## Which of the crystals that contain oxygen has the density we want

Which of 12 crystals that contain oxygen has a density of 7.349 g/cm³, within 0.200 g/cm³? To find out, we run PBE+U calculations in GPAW 26.7.0, one candidate per run.

For every candidate, we already know the mean atomic mass, listed here:

| candidate | mean atomic mass (u) |
|---|---|
| MnO (rock salt) | 35 |
| MnPbO4 (Cmmm) | 54 |
| AlCuO2 (R-3m) | 31 |
| CoAgO2 (R-3m) | 50 |
| K3Cr2AgO8 (P-3m1) | 33 |
| Ti2GeO (Cmmm) | 46 |
| MoTeO6 (P4mm) | 40 |
| CsAu3O2 (P-3m1) | 126 |
| AlGaCu2O4 (P-3m1) | 36 |
| WMoO6 (P4mm) | 47 |
| GaCuSO (P3m1) | 45 |
| MgO (wurtzite) | 20 |

We can lean on earlier results here. For crystals that contain oxygen, a higher mean atomic mass mostly comes with a higher density.

The first candidate is GaCuSO, and it gives 4.777 g/cm³.

The result lies below the target. The next candidate therefore has a higher mean atomic mass, namely MnPbO4 at 54 u, and gives 7.396 g/cm³.

Here we have it: this crystal is the one we wanted.